Task: among 14 crystals that contain lead, find one whose formation energy is −2.95 eV/atom, within 0.10 eV/atom. The formation energy comes from r2SCAN+rVV10 calculations in the unnamed code, done one at a time. Known values of the volume per atom, from earlier calculations, are listed for each candidate below.

```
candidate	volume per atom (Å³)
K2SnPbCl6 (P4/mmm)	34.223
SrCu4PbO4 (I-4m2)	14.515
K2SnPbBr6 (P4/mmm)	39.495
CaTi2PbO6 (P4/mmm)	11.716
LaNbAlPbO6 (P4/nmm)	12.120
SnPb2Te2Se (P-3m1)	31.597
SrPb3O4 (Pm)	18.087
TaPb2BiO6 (P4/mmm)	15.064
SnPbCl4 (P4/nmm)	25.896
CaZr2PbO6 (Cmmm)	13.599
K2SnPbI6 (P4/mmm)	48.041
ScPbAsBr2 (P-6m2)	38.200
ZnPbTe2 (P6_3mc)	32.624
CdPbI4 (P3m1)	38.840
```

The search relies on a trend seen in earlier results for crystals that contain lead. Those with a larger volume per atom mostly have a higher formation energy.

The first calculation, for K2SnPbCl6, gives −1.61 eV/atom.

Too high. The search moves to a smaller volume per atom and takes TaPb2BiO6 (15.064 Å³). Its result is −1.68 eV/atom.

That is too high, so the next candidate has a smaller volume per atom: CaTi2PbO6, with 11.716 Å³. It gives −3.02 eV/atom.

That settles it: this is the crystal that was looked for.